Among 11 crystals of three elements, one is sought whose longitudinal speed of sound equals 6.5 km/s, to within 0.2 km/s. Candidates are calculated one after another with LDA, using GPAW.

For all candidates, the mean atomic mass is available beforehand and appears in the table that follows.

```
candidate,mean atomic mass (u)
AlInAs2 (R3m),72.9
MoSiGe (I4mm),65.6
AlTlSe2 (I4/mcm),97.3
Al4Co3Os (Im-3m),59.4
GaCuO2 (R-3m),41.3
Mg3TeS2 (P3m1),44.1
ZrVC2 (P4/mmm),41.5
SiSn3C4 (P-43m),54.0
TiIn3N4 (Pm-3m),56.0
NbAg3S4 (P-43m),68.1
GaAlAs2 (P-4m2),61.6
```

Among crystals of three elements, previous calculations indicate that a higher mean atomic mass generally accompanies a lower longitudinal speed of sound. The search is directed accordingly.

The search begins with SiSn3C4, for which the calculation gives 6.9 km/s. The value lies above the target. The next candidate is therefore TiIn3N4, with a higher mean atomic mass of 56.0 u, and its calculation yields 6.4 km/s. With this value the search is complete, as this crystal meets the requirement.